For AlGaAsP (Pmm2), the band gap is to be brought to 1.59 eV, within 0.02 eV, by choice of biaxial strain in the (001) plane. Each run is a calculation with HSE06 in VASP. The crystal structures had been relaxed with PBEsol beforehand. The set of settings for which results can be obtained is limited to -3, -2, -1 and 0 %.

Starting at 0 % gives 1.90 eV. The first run used a setting at one end of the range, and its value was too high. Only settings on one side remain, so the next run uses -2 %. It gives 1.70 eV. Fitting a straight line to the last two runs gives roughly -3.1 %. The closest setting is -3 %, where the value is 1.59 eV. The deviation from the target 1.59 eV is within the tolerance. The search ends here.

The runs described above are listed below in the order in which they were made.

| strain (%) | band gap (eV) |
|---|---|
| 0 | 1.90 |
| -2 | 1.70 |
| -3 | 1.59 |